**A worked search: gap between filled and empty levels across chromium-doped crystals**

Which crystal should we pick? The candidates are 11 chromium-doped crystals. The goal is a gap between filled and empty levels of 1.9 eV, within 0.1 eV. We compute the gap between filled and empty levels of each candidate separately, with HSE06 in the unnamed plane-wave code.

Each candidate's distance to the site's neighbours is known from earlier calculations. The table lists them.

```
candidate  crystal structure                      defect  mean distance to neighbours (Å)
Mo3Te4                   R-3  Cr-doped, cell of 28 atoms                           2.6553
Al2O3                   R-3c  Cr-doped, cell of 40 atoms                           1.9634
Hf3N4                  I-43d  Cr-doped, cell of 28 atoms                           2.2857
Ca2VO3                  C2/m  Cr-doped, cell of 48 atoms                           2.2317
SiO2                P4_2/mnm  Cr-doped, cell of 48 atoms                           1.8577
InGaZnO4                 R3m  Cr-doped, cell of 28 atoms                           2.0454
CuInS2                 I-42d  Cr-doped, cell of 40 atoms                           2.4684
BiFeO3                   R3c  Cr-doped, cell of 40 atoms                           2.1026
Ta2O5                   Cmmm  Cr-doped, cell of 28 atoms                           1.8727
GaCuSe2                I-42d  Cr-doped, cell of 32 atoms                           2.5503
ZrSiO4              I4_1/amd  Cr-doped, cell of 48 atoms                           1.7333
```

Here a rule from chromium-doped crystals helps. As the distance to the site's neighbours goes up, the gap between filled and empty levels mostly goes down in these crystals. We choose accordingly.

Our first calculation is for Cr-doped InGaZnO4. It gives 3.1 eV.

Above the target, so the next candidate should have a larger distance to the site's neighbours. Cr-doped Hf3N4, at 2.2857 Å, gives 0.8 eV.

From a straight line through the last two results, we expect the target near a distance to the site's neighbours of 2.1708 Å. Among those left, Cr-doped Ca2VO3 is nearest, with 2.2317 Å. There we get 2.9 eV.

After three runs, the search stops here. The results so far and the search rule point to a distance to the site's neighbours between 2.2317 Å and 2.2857 Å. None of the untried candidates has a value in that range. The closest result was that of Cr-doped Ca2VO3, at 2.9 eV.